The question is at which biaxial strain in the (110) plane the volume per atom of SnO2 (P4_2/mnm) reaches 11.796 Å³, within 0.040 Å³. Calculations with r2SCAN+D3(BJ) in the unnamed plane-wave code answer it. The permitted settings are -1.2, 0, +1.2 and +2.4 %. Runs at other settings are not possible.

The search starts at 0 %. The value there is 12.005 Å³.

It is known that stretching a crystal usually gives it more volume. The value reached so far is too high. The next run therefore uses -1.2 %. Its result is 11.774 Å³.

This is close enough to the target. No further runs are needed.